### Finding the volume per atom at which As (fcc) has the desired pressure

At what volume per atom does the pressure of As (fcc) reach −4.4 GPa, within 0.7 GPa? This is determined by calculations with RPBE in VASP. Calculations are possible at 17.376, 18.956, 19.746, 20.536, 21.325 and 22.115 Å³ and at no other settings.

Starting at 22.115 Å³, the result is −6.5 GPa. As a smaller volume means a higher pressure, and the present result is too low, the setting 19.746 Å³ lies on the appropriate side. Its run gives −0.1 GPa.

The last two runs, joined by a straight line, point to about 21.34 Å³. At 21.325 Å³, the nearest setting available, the result is −4.8 GPa. Since this is within the tolerance, the search is closed, having taken three runs in total.